Calculations with PBE in GPAW are used to find, among 10 films with (110) faces that contain carbon, a crystal whose electron affinity equals 0.961 eV to within 0.100 eV. Only one candidate is calculated at a time.

For each candidate, the band gap has been obtained in earlier calculations. These values are collected in the table below.

| candidate | crystal structure | film | band gap (eV) |
|---|---|---|---|
| SiSnC2(110) | I-42d | 10.1 Å | 0.534 |
| NaC(110) | I4_1/acd | 4.8 Å | 3.693 |
| SnC(110) | zinc blende | 9.0 Å, H-capped | 1.694 |
| TiC(110) | zinc blende | 11.7 Å | 0.146 |
| GeSiC2(110) | I-42d | 9.5 Å, H-capped | 2.171 |
| SrC2(110) | I4/mmm | 8.7 Å | 1.787 |
| C(110) | diamond | 16.4 Å, H-capped | 1.991 |
| HfC(110) | zinc blende | 7.1 Å | 0.309 |
| YIrC2(110) | Amm2 | 8.5 Å | 0.268 |
| SiC(110) | zinc blende | 10.8 Å, H-capped | 1.812 |

Candidates were chosen with reference to earlier results for films with (110) faces that contain carbon, which show that a larger band gap mostly goes with a smaller electron affinity. For HfC(110), the first candidate, the electron affinity is calculated to be 3.014 eV. Since the value is too high, the search moves to a larger band gap. For GeSiC2(110), with 2.171 eV, 2.647 eV is obtained. A crystal with a larger band gap is required because the result lies above the target. NaC(110), with a band gap of 3.693 eV, is calculated next and gives 0.938 eV. This crystal is thus the one sought, and no further candidates were calculated. In total, three runs were made.